This section searches for the share of Ga replaced by Al that brings the density of GaInSeS (Pm) to 4.5 g/cm³, within 0.1 g/cm³. All runs use PBE+D3(BJ) in GPAW. The calculations are possible at 0, 25, 50, 75 and 100 % and at no other setting.

We begin with a run at 100 %, which gives 4.2 g/cm³.
I start at one end of the range, and the result falls short. This leaves settings on one side only. With 75 %, the value becomes 4.3 g/cm³.
A straight line through the last two runs reaches the target at about 25 %. The nearest available setting is 25 %, which gives 4.7 g/cm³.
Drawing a straight line through the last two results, we place the target at about 50 %. At 50 %, the nearest setting we can use, the result is 4.5 g/cm³.
Since the value is within the tolerance, the search ends.